## Worked example: searching crystals of space group I4/mmm for a target longitudinal speed of sound

Our goal is a crystal with a longitudinal speed of sound of 5.66 km/s, allowing 0.20 km/s either way. There are 9 crystals of space group I4/mmm to choose from, and each calculation, done with PET-OMat-S in UPET, covers one of them. The table below lists the volume per atom of each candidate, known from earlier calculations.

| candidate | volume per atom (Å³) |
|---|---|
| YSc2N3 | 12.691 |
| Mg3H2Cl4 | 22.363 |
| Al3Fe4 | 12.522 |
| Sn | 27.775 |
| Ba2ZrTe4 | 39.500 |
| Li4MgBi3 | 23.062 |
| MnFeNi4Pt2 | 12.519 |
| CoNi2Sn6 | 20.328 |
| Ti4CN3 | 9.763 |

For crystals of space group I4/mmm, earlier results show the volume per atom and the longitudinal speed of sound mostly moving in opposite directions, so a larger volume per atom suggests a lower longitudinal speed of sound. That guides our choice.

The first candidate is Sn. Its longitudinal speed of sound comes out as 2.89 km/s. Being below the target, the result points to a smaller volume per atom. For CoNi2Sn6 (volume per atom 20.328 Å³), the calculation gave 3.82 km/s. This is too low, so a crystal with a smaller volume per atom is chosen next: YSc2N3, with a volume per atom of 12.691 Å³. It gives 8.55 km/s. The search ends without finding a suitable crystal. By our rule and the values computed so far, the volume per atom should lie between 12.691 Å³ and 20.328 Å³, yet none of the remaining candidates falls there. The closest result was for CoNi2Sn6, which gave 3.82 km/s.